## Finding the strain along [010] under uniaxial stress that gives MgSn5O6 (Cm) the wanted mean nearest-neighbour distance

The question is simple to state: what strain along [010] under uniaxial stress gives MgSn5O6 (Cm) a mean nearest-neighbour distance of 2.1754 Å, to within 0.0006 Å? Calculations with CHGNet 0.3.0 in the chgnet package provide the answer. I can only run the calculation at the following settings: 0, +0.8, +1.6 and +2.4 %.

I start with a run at 0 % and obtain 2.1705 Å. My result is too low at this point. Since stretching a crystal usually moves its atoms apart, the next setting should be +0.8 %. It gives 2.1757 Å. With this I have reached 2.1754 Å within the tolerance, after two runs in all.